Sought: the biaxial strain in the (001) plane that gives BaSrTi2O6 (Fm-3m) a band gap of 3.754 eV, within 0.006 eV. All runs were made with GLLB-SC in GPAW 26.7.0. The structures used here were obtained beforehand by relaxation with r2SCAN. No settings other than -0.75, 0, +0.75 and +1.5 % were considered in the calculations.

The first run, at 0 %, gives 3.803 eV. The value is too high. Since one run does not show which way to go, a second run is made at -0.75 %. It gives 3.812 eV. The direction of the last step proved wrong, and the setting is changed to +0.75 %, on the other side. This gives 3.755 eV. The deviation from the target is within the tolerance. The search was therefore closed.